## Band gap among crystals of space group Cc

The question was which of 11 crystals of space group Cc had a band gap of 2.26 eV, within 0.10 eV. The band gap was calculated for one candidate at a time with LDA in VASP. Before these calculations, all structures had been relaxed with PBE.

The mean atomic mass was already known for each candidate and is listed below.

```
candidate	mean atomic mass (u)
Ge2CSO	41.07
Ge2SnN4	45.71
ZrTiN2O	36.62
SiO2	20.03
Ga2Se3	75.27
Si2CSO	23.25
SiGeCSO	32.16
Ge2SiN4	32.77
SiGeO4	27.45
ZrSiN2O	32.66
SiGeN2O	28.95
```

The choice of candidates followed earlier results for crystals of space group Cc, in which a higher mean atomic mass mostly came with a smaller band gap.

The search began with SiO2, which gave 5.35 eV. The result was too high, so a crystal with a higher mean atomic mass was taken next: Ge2SnN4, whose mean atomic mass is 45.71 u. It gave 0.61 eV. Taking a linear estimate through the two latest results, the target corresponded to a mean atomic mass of about 36.77 u. ZrTiN2O came nearest with 36.62 u and gave 1.57 eV. A straight line through the last two results put the target at a mean atomic mass of about 30.09 u. Of the remaining candidates, SiGeN2O came nearest, at 28.95 u, and it gave 3.56 eV. From the last two results, a straight line gave a mean atomic mass of about 33.96 u for the target. Ge2SiN4, at 32.77 u, was the nearest remaining crystal and gave 2.33 eV. As this crystal met the target of 2.26 eV, it was taken as the result of the search.